The search concerns RbKIBr (P4/mmm): which biaxial strain in the (110) plane gives a volume per atom of 43.65 Å³, within 0.10 Å³? It is carried out with PET-OMat-S+D3(BJ) in UPET 0.3.1. No settings other than -1.6, -0.8, 0, +0.8 and +1.6 % are available for runs.

A first run at 0 % gives 42.43 Å³.

The value so far is too low. Since stretching a crystal usually gives it more volume, +1.6 % was run next. It gave 43.67 Å³.

The target is reached within the tolerance, and the search is stopped.